### A target formation energy among crystals that contain indium

We searched 13 crystals that contain indium for a formation energy of −0.181 eV/atom (tolerance 0.030 eV/atom), calculating one candidate after another with PBEsol in VASP. The mean atomic mass is already known for each candidate:

```
candidate	structure	mean atomic mass (u)
Cr4InAuS8	F-43m	55.45
Li4In2CoAu	R3m	64.16
AlIn2Sb2P	I-4m2	88.52
GaInS2	I222	62.17
Ga3InBiAs3	Amm2	94.72
Y2ScInN4	I-4m2	49.20
Ga3InSbAs3	Cm	83.81
AlIn4N5	R-3m	55.63
InCuSn	P4mm	99.03
Ga2In3Sb2As3	R3m	95.22
InCuSe2	C2/m	84.08
InNiAu2	Pmmm	141.86
Al2InN3	P-3m1	35.13
```

The choice is guided by earlier results for crystals that contain indium: in these, a higher mean atomic mass usually comes with a higher formation energy.

First up is InCuSe2: its formation energy comes out at −0.279 eV/atom.

That is too low, so next is a crystal with a higher mean atomic mass: Ga3InBiAs3, at 94.72 u. It gives −0.163 eV/atom.

That identifies the crystal sought, and no further candidates are needed.